The target is an electron affinity of 3.306 eV for CdTe (wurtzite), to within 0.030 eV. The setting varied is thickness of a film with (10-10) faces, and each run uses PBEsol in PySCF. All structures were first relaxed with LDA. Calculations are available only at the following settings: 3.9, 7.9, 11.8 and 15.7 Å.

The first run, at 7.9 Å, gives 3.671 eV. Since one run cannot show the direction, a second is made at 15.7 Å after this high value. It returns 3.890 eV. With the previous step in the wrong direction, the run at 3.9 Å follows and returns 3.309 eV. 3.9 Å is the answer: it gives 3.309 eV, close enough to 3.306 eV, after three runs.